The search covers 14 crystals of space group Pmm2, with a mean nearest-neighbour distance of 2.383 Å, within 0.020 Å, as the aim. One candidate at a time is calculated with AM05 in SIESTA. The table gives the known mean atomic mass of each candidate.

```json
[
  {"candidate": "YZr2Hf", "mean atomic mass (u)": 112},
  {"candidate": "Al4As3P", "mean atomic mass (u)": 45},
  {"candidate": "V2Sb2P3Cl3", "mean atomic mass (u)": 54},
  {"candidate": "GaInSbAs", "mean atomic mass (u)": 95},
  {"candidate": "Si11Sn", "mean atomic mass (u)": 36},
  {"candidate": "Ni3Ag3Sn2", "mean atomic mass (u)": 92},
  {"candidate": "TiCu6W", "mean atomic mass (u)": 77},
  {"candidate": "Ba2Hf4SnPbO12", "mean atomic mass (u)": 75},
  {"candidate": "In2Cu3Ag3", "mean atomic mass (u)": 93},
  {"candidate": "YHfTi2", "mean atomic mass (u)": 91},
  {"candidate": "AlAgTeS", "mean atomic mass (u)": 74},
  {"candidate": "GaTlAsP", "mean atomic mass (u)": 95},
  {"candidate": "AlIn3Sb2As2", "mean atomic mass (u)": 96},
  {"candidate": "Cd4Te3Se", "mean atomic mass (u)": 114}
]
```

The choice is guided by earlier results for crystals of space group Pmm2, in which the mean nearest-neighbour distance is mostly larger where the mean atomic mass is higher.

The search starts with AlAgTeS, which gives 2.557 Å. Since the result lies above the target, the next candidate should have a lower mean atomic mass. The choice is V2Sb2P3Cl3 (54 u), giving 2.392 Å. The crystal sought is thus found, its value meeting the target of 2.383 Å within the tolerance.